Goal: an in-plane stress of 5.118 GPa (within 0.600 GPa) for Fe2NiPt (P2/m), reached by changing the biaxial strain in the (001) plane. Calculations were done with PBE in VASP 6.6.1. The possible settings were -1.5, -0.75, +0.75 and +1.5 %, and runs were restricted to these.

At −1.5 %, the first calculation gave −6.654 GPa. Because more stretching needs more tensile stress and the last result was too low, the next setting followed directly: +0.75 %. Its run gave 2.783 GPa. Drawing a straight line through the last two results put the target near +1.31 %. The closest setting we could use was +1.5 %. It gave 5.245 GPa. That result met the target of 5.118 GPa, and no further runs were made.

The table below lists every run in the order it was carried out.

| strain (%) | in-plane stress (GPa) |
|---|---|
| −1.5 | −6.654 |
| 0.75 | 2.783 |
| 1.5 | 5.245 |